### Setting the mean nearest-neighbour distance of FeCo (CsCl type) through the thickness of a film with (110) faces

This workflow searches for the thickness of a film with (110) faces that brings the mean nearest-neighbour distance of FeCo (CsCl type) to 2.367 Å (tolerance 0.003 Å). Each run is a PBE calculation in the unnamed plane-wave code. Calculations can be carried out only at 4, 8, 12.1 and 16.1 Å, so any answer is restricted to these settings.

We start at 12.1 Å, which gives 2.429 Å. Since the value is too high and one run gives no sense of direction, 16.1 Å is tried next. The result is 2.437 Å. That step was in the wrong direction. A run at 8 Å instead returns 2.418 Å. The step was not large enough. Going on to 4 Å gives 2.367 Å. At 4 Å the result, 2.367 Å, lies within tolerance of the target of 2.367 Å, and the search ends after four runs.